Calculations with mBJ in VASP are used to find a suitable biaxial strain in the (001) plane for MgZnO2 (Cm). The target is a band gap of 3.832 eV. The tolerance is 0.007 eV. PBEsol was used for an earlier relaxation of the crystal structures. Calculations are restricted to the settings -1.5, -0.75, 0, +0.75 and +1.5 %.

The first run is at −0.75 %. It gives 3.802 eV.

The value is too low. One run is not enough to know which way to go. A second run at 0 % provides this. It gives 3.772 eV.

The linear estimate through the two latest points is −1.50 %. Rounded to an available setting, this is −1.5 %. The calculation there gives 3.837 eV.

The target of 3.832 eV is reached within the tolerance. The search stops after three runs.